Our goal is an effective electron mass of 0.159 mₑ, within 0.030 mₑ, among 13 crystals that contain yttrium. We compute the effective electron mass of one candidate after another with PBE in SIESTA. The structures come from an earlier relaxation with r2SCAN.

The table lists the band gap of every candidate, taken from earlier calculations.

```
candidate  structure  band gap (eV)
YNbO4           Cmmm          2.186
LuYSi2O7          C2          4.859
YAl2BiO6       P-3m1          2.012
CaY4CdSe8      F-43m          1.321
Y3AlO6            R3          4.652
Y2CdSe4       spinel          0.631
YScIn2N4        P4mm          0.614
Y2HfTiO7          Cm          2.777
YAlIn2O6          R3          2.367
YZrNO2          Pmma          0.902
KYHf2O6       P4/mmm          3.055
YGa2BN4         P3m1          1.777
LaYO3           P3m1          4.004
```

Among crystals that contain yttrium, a larger band gap mostly goes with a larger effective electron mass, according to earlier results. This guides our next pick.

First we calculate LaYO3, which gives an effective electron mass of 1.019 mₑ. That is too high, so we turn to a crystal with a smaller band gap: YGa2BN4, with 1.777 eV. It gives 0.225 mₑ. Linear estimate: a band gap of about 1.592 eV. Among the remaining crystals, CaY4CdSe8 (1.321 eV) comes nearest, and its result is 0.289 mₑ. The result for CaY4CdSe8 moves away from the target, against the rule of thumb, so the band gap does not decide everything. We need a lower value, so we choose Y2CdSe4, with a smaller band gap of 0.631 eV. Its result is 0.155 mₑ. So this is the crystal we want. The search takes four runs in total.